With HSE06@PBE in GPAW 26.7.0, the band gap of 10 crystals of space group Cc is calculated in turn to find one within 0.200 eV of 3.072 eV. The structures were relaxed beforehand with PBE.

For all candidates the mean atomic mass is known beforehand:

| candidate | mean atomic mass (u) |
|---|---|
| Al4As3P | 45.5 |
| Si2PbN4 | 45.6 |
| Ga2Te2S | 85.3 |
| AlGaInP3 | 50.7 |
| AlAgTeSe | 85.4 |
| MgZn2O3 | 33.8 |
| SiCO4 | 17.3 |
| Al3AsP2 | 36.3 |
| SiO2 | 20.0 |
| Ga2Se3 | 75.3 |

For crystals of space group Cc, earlier results link a higher mean atomic mass to lower values of band gap in most cases, which guides the choice of candidate.

Calculated first, Si2PbN4 gives 1.927 eV.

That is too low, so a crystal with a lower mean atomic mass comes next: MgZn2O3, with 33.8 u. It gives 3.179 eV.

The search therefore ends here with the crystal sought.